# Finding the pressure at which Mg3Sb2 (P-3m1) has a desired density

This study addressed the pressure required for a density of 4.16 g/cm³ in Mg3Sb2 (P-3m1), within 0.01 g/cm³. The density was calculated with r2SCAN using the unnamed plane-wave code. Only the settings -2, -1, 0, 0.3, 1.5, 1.8, 3, 4.2, 5, 7.5, 10 and 18 GPa were available for the calculations.

The search began at 0 GPa, which gave 4.01 g/cm³. It is known that pressure raises the density. As the current value was too low, 4.2 GPa was tried next and yielded 4.34 g/cm³. A straight line through the last two runs reached the target at about 1.91 GPa. The nearest available setting, 1.8 GPa, gave 4.16 g/cm³. The run at 1.8 GPa gave 4.16 g/cm³, which met the target of 4.16 g/cm³, after three runs in total.